Which strain along [0001] under uniaxial stress gives InAlN2 (P3m1) the wanted band gap

At which strain along [0001] under uniaxial stress does the band gap of InAlN2 (P3m1) come to 1.57 eV, within 0.02 eV? This was answered with GLLB-SC calculations in GPAW. The geometries came from an earlier relaxation with PBE. Runs were possible only at 0, +1, +2 and +3 %.

At 0 %, the first run gave 1.90 eV. The search opened at an extreme setting. The value there exceeded the target, so the next run moved inward to +2 %, which yielded 1.68 eV.

A straight line through the two latest runs gave about +3.0 % for the target, so the next run was at +3 %, the closest available. It gave 1.56 eV. This was within the tolerance, and the search for 1.57 eV ended after three runs.